Screening crystals that contain selenium by Debye temperature

Question: which of 11 crystals that contain selenium has a Debye temperature of 325.81 K, within 8.00 K? The Debye temperature is calculated with PET-MAD-S 1.6 in UPET 0.3.1, one candidate at a time. Earlier calculations give the volume per atom of each candidate:

| candidate | structure | volume per atom (Å³) |
|---|---|---|
| CaSn3Se4 | Pm-3m | 27.174 |
| Hg4Te2SeS | Cm | 31.644 |
| Mg3Zn6Cd3Se11S | P31m | 24.824 |
| CdCu2SiSe4 | Aem2 | 22.854 |
| Mg2BeCd4Se7 | R3m | 26.405 |
| Zn4SeS3 | P3m1 | 20.361 |
| SrSeO3 | P2_1/m | 15.320 |
| MgCu2Se2 | P-4m2 | 19.551 |
| Zn3Cd3Te4SeS | P1 | 28.996 |
| PtSnSe4 | Imma | 25.768 |
| Rb5CuSe3 | P-62m | 40.065 |

For crystals that contain selenium, a larger volume per atom has mostly gone with a lower Debye temperature in earlier results, and the choice follows this. The first candidate is Rb5CuSe3. Its Debye temperature comes out as 131.56 K. The value falls short of the target, so the choice moves to a smaller volume per atom. Zn4SeS3 (20.361 Å³) gives 329.76 K. This matches the target of 325.81 K, so this crystal is the one sought. The search ends after two runs.